We asked at which biaxial strain in the (001) plane the minimum direct gap of LaYTa2O8 (C2) reaches 4.631 eV, to within 0.009 eV, and answered this with r2SCAN calculations in VASP. Only the settings -1, 0, +1 and +2 % are accessible in these calculations.

A first run at 0 % gives 4.706 eV.

Because the value is too high and one run gives no direction, we made a second run at -1 %. This yields 4.636 eV. That result lies within the tolerance, so the search stops after two runs.